**Finding a wanted band gap among crystals that contain rubidium**

Which of 9 crystals that contain rubidium has a band gap of 3.89 eV, within 0.04 eV? Each candidate is calculated in turn. The calculations use mBJ in VASP. The geometries were not relaxed in these runs. They had been relaxed with PBEsol before.

Each candidate's mean atomic mass is given in the following table.

| candidate | structure | mean atomic mass (u) |
|---|---|---|
| Rb2SiF6 | Fm-3m | 34.8 |
| Rb2KTa3B2O12 | Amm2 | 48.3 |
| Rb2S | P6_3/mmc | 67.7 |
| Rb2Sn2Pb2O7 | P-3 | 71.9 |
| RbK2Ta3B2O12 | Amm2 | 46.0 |
| Rb2HgO2 | I4/mmm | 80.7 |
| Rb3KHg2O4 | Amm2 | 76.1 |
| Rb2SnI6 | Fm-3m | 116.8 |
| Rb2GaInSe4 | I-42m | 83.9 |

Among crystals that contain rubidium, a higher mean atomic mass mostly goes with a smaller band gap. Earlier results show this. The choice of candidate follows from it.

Rb2GaInSe4 is calculated first. Its band gap is 2.95 eV. That is too low. The next candidate has a lower mean atomic mass. It is Rb3KHg2O4, with a mean atomic mass of 76.1 u. It gives 3.69 eV. The last two results define a straight line. It reaches the target at a mean atomic mass of roughly 74.0 u. Rb2Sn2Pb2O7, at 71.9 u, is the nearest remaining crystal. It yields 3.87 eV. This is the crystal sought. The search is complete.